We seek the share of Zr replaced by Ti at which the density of YZr2Hf (Pmm2) equals 7.506 g/cm³ to within 0.040 g/cm³. The calculations use PET-OMat-S as implemented in UPET. Runs are limited to 0, 25, 50, 75 and 100 %, and no intermediate settings are available.

The first run, at 25 %, gives 7.358 g/cm³. This is too low, and a single run does not show which way to go, so a second run is made at 50 %. It gives 7.178 g/cm³. A linear estimate from the last two results places the target near 4 %. We therefore run at 0 %, the closest available setting, and obtain 7.503 g/cm³. With this, the target of 7.506 g/cm³ is met within the tolerance, and the search stops here.